**Locating the biaxial strain in the (001) plane that yields the required volume per atom in Ba3PbO (Pm-3m)**

This entry records a search for the biaxial strain in the (001) plane that brings the volume per atom of Ba3PbO (Pm-3m) to 32.186 Å³, with a tolerance of 0.050 Å³. Each run uses r2SCAN+D3(BJ) in VASP. Results can only be obtained for -2.4, -1.6, -0.8 and 0 %.

Starting at −2.4 %, the result is 31.470 Å³. At this stage the result is too low. It is known that stretching a crystal usually gives it more volume, so the search moved to −0.8 %, which gave 32.191 Å³. That is close enough to the target of 32.186 Å³, and the search stops after two runs.